Which thickness of a film with (110) faces gives LiCdAs (half-Heusler) the mean nearest-neighbour distance we want?

Using PBE in VASP 6.6.1, I look for the thickness of a film with (110) faces at which the mean nearest-neighbour distance of LiCdAs (half-Heusler) equals 2.6640 Å, within 0.0020 Å. Keep in mind that the calculations cover just 4.5, 6.7, 8.9 and 11.2 Å. Values in between were not computed.

I begin with 8.9 Å, which yields 2.6913 Å. The value is above the target. With a single run I cannot tell the direction, so I try 11.2 Å next and get 2.7050 Å. That step moved away from the target, so I switch to the other side, at 6.7 Å. It gives 2.6889 Å. I keep going the same way, to 4.5 Å, since the last step was right but too short. It yields 2.6645 Å. This is within the tolerance of the target, so I stop here after four runs.